Tuning the Fermi velocity of NiPt (R-3m) through the biaxial strain in the (0001) plane

Using SIESTA with LDA, we search for the biaxial strain in the (0001) plane at which the Fermi velocity of NiPt (R-3m) equals 2.968 ×10⁵ m/s to within 0.010 ×10⁵ m/s. All structures had first been relaxed with PBE, and the calculations were then done on those structures. The settings open to us are limited to -1, 0, +1 and +2 %, so only these can be considered.

The first run, at +1 %, gives 3.030 ×10⁵ m/s. That lies above the target. To see which direction helps, we add a run at 0 %, and obtain 3.092 ×10⁵ m/s. By a linear estimate through the last two runs, the target lies near +2.0 %. The run at +2 %, the nearest available setting, gives 2.966 ×10⁵ m/s. That lies close enough to the target of 2.968 ×10⁵ m/s, and the search is complete after three runs.